Wanted is the pressure at which the lattice parameter a of WSiO5 (I4mm) comes to 4.8909 Å, give or take 0.0030 Å. The answer comes from calculations with PBEsol in VASP. Results can be obtained at 0, 5, 10, 15 and 20 GPa only.

A first calculation at 0 GPa yields 4.9229 Å. So far the value is too high. It is known that pressure usually shortens the lattice parameters. This points to 5 GPa as the next setting. The result is 4.9002 Å.

The value moved the right way but is still short of the target. Going on to 10 GPa gives 4.8832 Å. The settings 5 GPa and 10 GPa are neighbours. The target 4.8909 Å lies between their results. Neither result is within the tolerance. The closest is 10 GPa, with 4.8832 Å. A straight line between the two results reaches 4.8909 Å at about 7.7 GPa.